The aim is to identify one of 12 crystals of space group C2 with a longitudinal speed of sound of 6.80 km/s, accurate to 0.10 km/s, and PET-MAD-S 1.6 calculations in UPET 0.3.1 are carried out candidate by candidate.

As a starting point, the volume per atom of every candidate is available from earlier calculations, and these values are given in the following table.

| candidate | volume per atom (Å³) |
|---|---|
| TaNbN2 | 11.470 |
| ZnBeGe2As2P2 | 19.962 |
| Al2AsP | 21.696 |
| In5As2P3 | 26.759 |
| Hf3WSi2 | 17.232 |
| Cd2Pb2Sb3P | 33.785 |
| Cd2Si2AsP3 | 21.877 |
| Al2In2Se3S3 | 21.378 |
| Cd4Ge3SnAs8 | 26.033 |
| Cd2Sn2AsP3 | 26.187 |
| Cd2Ge2AsP3 | 23.141 |
| GaIn3Cd2S8 | 25.269 |

Since earlier results for crystals of space group C2 show that those with a larger volume per atom mostly have a lower longitudinal speed of sound, the volume per atom of each candidate offered a guide to where its longitudinal speed of sound would lie.

The search starts with ZnBeGe2As2P2, for which the calculation gives 5.58 km/s.

Because the last value is too low, TaNbN2 is chosen next for its smaller volume per atom of 11.470 Å³, yielding 6.76 km/s.

This crystal is therefore the one that was sought, and the search ended there.